Which of 14 crystals that contain gallium has a band gap of 1.539 eV, within 0.200 eV? To answer this, I calculated the band gap of one candidate after another with GLLB-SC in GPAW. The structures used here are those obtained from an earlier relaxation with PBEsol. For all candidates, the mean atomic mass is known beforehand. The values are listed below.

```
candidate          mean atomic mass (u)
AlGa6InN8 (P-42m)                    42
Ga8AsN7 (P3m1)                       46
AlGa2SbP2 (Imm2)                     58
Ga3AlN4 (I-42m)                      37
GaInO3 (R-3)                         47
Ga3AlAs4 (I-42m)                     67
Ga4AsP3 (P-43m)                      56
Al5GaN6 (P31m)                       24
Al3GaSb4 (Cm)                        80
Ga2InP3 (P3m1)                       58
ScGaBi2O6 (R3)                       63
Al5GaP6 (Cm)                         33
LiGaO2 (R-3m)                        27
AlGa5P6 (Cm)                         47
```

Earlier results for crystals that contain gallium show that those with a higher mean atomic mass mostly have a smaller band gap. I used this to guide the choice of the next candidate.

The band gap of GaInO3, the first candidate, is 3.708 eV.

To bring the result down, I turned to ScGaBi2O6, which has a higher mean atomic mass of 63 u. Its result is 5.212 eV.

Contrary to expectation, ScGaBi2O6 ends up further from the target, a reminder that the mean atomic mass is not all that counts. I continued from this point. Since the result exceeds the target, the next candidate has a higher mean atomic mass. I took Al3GaSb4 (80 u) and obtained 1.318 eV.

The value is below the target. Moving to a lower mean atomic mass, I calculated Ga3AlAs4, whose mean atomic mass is 67 u, and found 1.532 eV.

That is within the tolerance of the target, and I stopped the search at this crystal.